**Which crystal fits? A target elastic constant C33 among crystals that contain cadmium**

There are 11 crystals that contain cadmium to choose from. We look for one with an elastic constant C33 of 151.5 GPa, within 6.0 GPa. The elastic constant C33 is calculated with PET-MAD-S 1.6 in UPET 0.3.1, one candidate at a time. Previous calculations provide the mean nearest-neighbour distance for all candidates. They are listed in the following table.

```
candidate   structure  mean nearest-neighbour distance (Å)
CdHgTeS        P4/mmm                               2.8781
HfCd2GeO6          R3                               1.9902
K2Cd2SbP         P3m1                               2.9056
Zn3CdTe4         P3m1                               2.6659
MgZnCd2Te4      P-4m2                               2.7559
Cd3Br4F2       I4/mmm                               2.4223
Mg2CdBi2        P-3m1                               2.9830
Cd2WGeO6           R3                               2.0101
Li4Cd2CS2      P4/mmm                               2.3022
Cd2SiGeN4        P3m1                               1.8769
LiCdAg2        P4/mmm                               2.7674
```

We know something about crystals that contain cadmium from earlier results. When their mean nearest-neighbour distance rises, their elastic constant C33 mostly falls. So a candidate with a larger mean nearest-neighbour distance likely has a lower elastic constant C33.

The first calculation is for Zn3CdTe4. It gives 87.7 GPa.

Too low. We move to a smaller mean nearest-neighbour distance and choose Cd3Br4F2 (2.4223 Å). The result is 105.2 GPa.

The last result is too low. We therefore try Li4Cd2CS2, whose mean nearest-neighbour distance of 2.3022 Å is smaller. This gives 55.0 GPa.

The value for Li4Cd2CS2 is further from the target than before. The mean nearest-neighbour distance alone does not decide the outcome. We keep searching. We are below the target. Next is Cd2SiGeN4, with a smaller mean nearest-neighbour distance of 1.8769 Å. Its result is 346.3 GPa.

The result is above the target. The next candidate should have a larger mean nearest-neighbour distance. We take Cd2WGeO6, whose mean nearest-neighbour distance is 2.0101 Å. It gives 153.5 GPa.

The value agrees with 151.5 GPa within the tolerance. So this crystal is the one we wanted.